Which of 12 crystals that contain gold had a longitudinal speed of sound of 5.2 km/s, within 0.1 km/s? We calculated one candidate after another with SevenNet-0 in SevenNet. Values of volume per atom for all candidates were already available from earlier calculations:

| candidate | structure | volume per atom (Å³) |
|---|---|---|
| CaCuAuSn2 | P1 | 23.4 |
| InAuTeSe | R3m | 31.4 |
| AlAuO2 | R-3m | 11.5 |
| AlAuTeSe | R3m | 28.4 |
| AgAu3Pd2 | C2/m | 17.1 |
| Ag5Au4 | I4/mmm | 18.1 |
| NaAuC2N2 | R-3 | 18.6 |
| Rb2CuAuO2 | C2/m | 26.0 |
| BaIn2AuGe | I4mm | 27.0 |
| Li2AgAuO2 | Fmmm | 13.8 |
| In2Au | antifluorite | 25.0 |
| ScAuO2 | R-3m | 14.3 |

Among crystals that contain gold, earlier results had shown that the longitudinal speed of sound was mostly lower where the volume per atom was larger. We used this to pick candidates. First, Li2AgAuO2 was calculated and gave 3.4 km/s. This was too low, so the next candidate had a smaller volume per atom: AlAuO2, at 11.5 Å³. It gave 5.2 km/s. That matched the target of 5.2 km/s, so the search stopped after two runs.